### Selecting one of the crystals that contain phosphorus by its shear modulus

I looked for a crystal among 9 crystals that contain phosphorus with a shear modulus of 27.22 GPa, within 4.00 GPa, calculating the shear modulus for one candidate at a time with PET-MAD-S 1.6 in UPET.

For reference, the candidates and their formation energy, known from earlier calculations, are:

| candidate | formation energy (eV/atom) |
|---|---|
| Cd2Pb2Sb3P (C2) | 0.02 |
| In4As2PN (R3m) | -0.15 |
| Au4PbP10 (R3m) | -0.16 |
| Zr2Ge2PCl (P4mm) | -0.99 |
| CuGePF (P4/mmm) | -0.58 |
| B4P3N (R3m) | -0.35 |
| Ta3NbAs2P2 (Cm) | -0.85 |
| TaNbMoP3 (Amm2) | -0.91 |
| Al2In6Sb2As5P (Imm2) | -0.36 |

I picked the next candidate using a trend seen in earlier results for crystals that contain phosphorus, where those with a higher formation energy mostly have a lower shear modulus.

1. Starting with B4P3N, I obtain 141.37 GPa.
2. Since the result exceeds the target, the next candidate has a higher formation energy. I took Cd2Pb2Sb3P (0.02 eV/atom) and obtained 15.88 GPa.
3. Since the result falls short of the target, the next candidate has a lower formation energy. I took In4As2PN (-0.15 eV/atom) and obtained 28.11 GPa.

That is within the tolerance of the target, and I stopped the search at this crystal.